## Which biaxial strain in the (0001) plane gives the target band gap for PbI2 (CdI2 type)

Using PySCF 2.15.1 with PBE0, I looked for the biaxial strain in the (0001) plane at which the band gap of PbI2 (CdI2 type) came to 3.582 eV, allowing a deviation of 0.007 eV. Before these runs, the structures had already been relaxed with rev-vdW-DF2. The calculations could only be run at -3, -1.5, 0, +1.5 and +3 %.

My first run was at 0 %. It gave 3.539 eV. The value was below the target, but a single run gave no direction, so I tried −1.5 % as well. That gave 3.569 eV.

The last step had gone the right way but not far enough, so the next run was at −3 %, further on. It gave 3.604 eV. I stopped once it was clear that no setting would work. −3 % and −1.5 % are neighbours, and their results enclosed 3.582 eV, but neither came within the tolerance. A straight line through the two results crosses the target at about −2.1 %. The closest actual result was 3.569 eV, for −1.5 %.